### Setting the density of GaIn3Te4 (P3m1) by adjusting the biaxial strain in the (0001) plane

We want the biaxial strain in the (0001) plane at which GaIn3Te4 (P3m1) has a density of 5.72 g/cm³, give or take 0.01 g/cm³, and find it with r2SCAN+D3(BJ) in VASP. We can run calculations at -3, -2, -1 and 0 % and at no other settings.

A first calculation at -1 % yields 5.65 g/cm³. As stretching a crystal usually lowers its density, and the result so far is too low, -3 % is tried next. It yields 5.80 g/cm³. On a straight line through the two most recent points, the target would be met at about -1.9 %. The closest available setting, -2 %, gives 5.72 g/cm³. This meets the target of 5.72 g/cm³ within the tolerance, so no further runs are needed.